### Biaxial strain in the (001) plane as a handle on the in-plane stress of NbCo2 (cubic Laves)

Here's the question: at which biaxial strain in the (001) plane does the in-plane stress of NbCo2 (cubic Laves) reach −10.0 GPa, to within 1.0 GPa? We answer it with PBE calculations in VASP 6.6.1. Before guessing, remember that the setting can only be -3, -1.5, +1.5 and +3 %, because those are the runs we are able to do.

First we try +3 %, which gives 9.5 GPa. We are too high at this point. The physics helps here: more stretching needs more tensile stress. So we move to +1.5 %, and that gives 5.1 GPa.

A straight line through the last two runs hits the target at about −3.6 %. The nearest available setting is −3 %, and there we get −12.4 GPa. Since −3 % and +1.5 % fall on opposite sides of the target, −1.5 %, which sits between them, is next. It gives −5.9 GPa. Neither −3 % nor −1.5 % gets within the tolerance, even though −10.0 GPa lies between their results and they are neighbouring settings. So no setting fits. −3 % is the nearer one at −12.4 GPa, and a straight-line estimate gives about −2.4 %.